The biaxial strain in the (10-10) plane at which the mean nearest-neighbour distance of Al2Ga6TeSe7 (P3m1) equals 2.477 Å, to within 0.001 Å, is found by calculations in GPAW with PBE+D3(BJ). Only the following settings are available for calculation: -1, -0.5, 0, +0.5 and +1 %.

A first calculation at 0 % returns 2.483 Å. With the value too high, the next setting is chosen on the side indicated by physics: stretching a crystal usually moves its atoms apart. This gives -1 %, with the result 2.477 Å. The deviation from the target 2.477 Å is within the tolerance. The search ends here.